Target band gap: a search through crystals of three elements

Aim of this series: pick out, from 10 crystals of three elements, a crystal with a band gap of 0.46 eV within 0.10 eV, calculating one candidate at a time with vdW-DF-cx in SIESTA. The calculations started from structures already relaxed with PBE. Known beforehand, the mean atomic mass of each candidate is listed below.

```
candidate  structure  mean atomic mass (u)
Ge5SnN8        F-43m                  42.4
ZnGeN2        Pna2_1                  41.5
Zr3Ta3Pb4       Amm2                 164.5
NaCoO2          Pmmn                  28.5
ScAlN2          C2/m                  25.0
Y2Si2O7         C2/m                  31.5
Co5NiRu           Cm                  64.9
HfTi3O8         Pmm2                  37.5
WSiGe           I4mm                  94.9
ZnSnN2        Pna2_1                  53.0
```

Previous results for crystals of three elements had shown that the band gap was mostly smaller where the mean atomic mass was higher. This was used to pick candidates.

1. The search began with Ge5SnN8. Result: 1.32 eV.
2. Above target, so the search went to Co5NiRu, whose mean atomic mass of 64.9 u is higher. Result: 0.00 eV.
3. Fitting a straight line to the last two results pointed to a mean atomic mass of about 57.1 u. Next was ZnSnN2, with 53.0 u, the nearest available. Result: 0.19 eV.

Stopped the search after three runs. The results and the search rule placed the mean atomic mass of the wanted crystal between 42.4 u and 53.0 u. No remaining candidate had a mean atomic mass in that range. The closest was ZnSnN2, with 0.19 eV.